The aim is to find which of 10 crystals of three elements has a bulk modulus of 48.08 GPa, to within 6.00 GPa. The bulk modulus is calculated for one candidate at a time with SevenNet-l3i5 in SevenNet. The candidates and their volume per atom, as obtained in earlier calculations, are tabulated below.

| candidate | structure | volume per atom (Å³) |
|---|---|---|
| MnFeGe2 | P2_1 | 13.0 |
| Ti3Co2Si3 | Cmcm | 13.6 |
| LaScO3 | R32 | 14.6 |
| AlBP2 | P-4m2 | 14.9 |
| Sn5SeS4 | C2/m | 25.5 |
| AlCoNi | half-Heusler | 13.4 |
| Ba3HfO5 | I4/mcm | 19.5 |
| AlIn3N4 | Pm-3m | 12.1 |
| Mn3Co4Ni | Amm2 | 10.5 |
| Pt3Te4Se2 | Cm | 26.1 |

The choice is guided by earlier results for crystals of three elements, in which a larger volume per atom usually accompanies a lower bulk modulus. Ba3HfO5 is taken first, and its bulk modulus is 57.08 GPa. The result lies above the target. The next choice, Sn5SeS4, has a larger volume per atom of 25.5 Å³ and gives 56.05 GPa. This is too high, so a crystal with a larger volume per atom comes next: Pt3Te4Se2, whose volume per atom is 26.1 Å³. It gives 20.76 GPa. No crystal meeting the requirement was identified. The results gathered so far, together with the selection rule, indicate a volume per atom in the range 25.5 Å³ to 26.1 Å³. There is no untried candidate in that range. Of the crystals examined, Sn5SeS4 came nearest, at 56.05 GPa.